## A mean nearest-neighbour distance to order: choosing from crystals of space group Cm

I had 12 crystals of space group Cm and wanted one with a mean nearest-neighbour distance of 1.9702 Å, give or take 0.0300 Å. Using r2SCAN in VASP, I calculated the mean nearest-neighbour distance for one candidate after another. The table gives the mean atomic mass of each candidate, which I knew beforehand:

| candidate | mean atomic mass (u) |
|---|---|
| Al8AsP7 | 32 |
| GeC7 | 20 |
| Ge11C | 68 |
| Ga5AsP4 | 55 |
| Sn8Pb2Te5Se5 | 120 |
| Si3C | 24 |
| TaNb3As2P2 | 84 |
| Cs2RbKS6 | 58 |
| Ta5NbN6 | 90 |
| Cd3TeSeS | 96 |
| Ga2Se2S | 66 |
| Al5GaSb2As4 | 62 |

Among crystals of space group Cm, earlier results suggest that a higher mean atomic mass mostly goes with a larger mean nearest-neighbour distance. That gave me a way to choose.

I started with Cs2RbKS6, which gives 2.5897 Å. The result is above the target, so I picked GeC7, whose mean atomic mass is lower at 20 u. It gives 1.6015 Å. The linear estimate from the last two results is a mean atomic mass of about 34 u. Al8AsP7, with 32 u, is nearest among those left and gives 2.3727 Å. By a straight line through the last two points, the target should lie at a mean atomic mass near 26 u. I chose Si3C (24 u) and got 1.9590 Å. This crystal fits the target of 1.9702 Å, and I stopped there after four runs.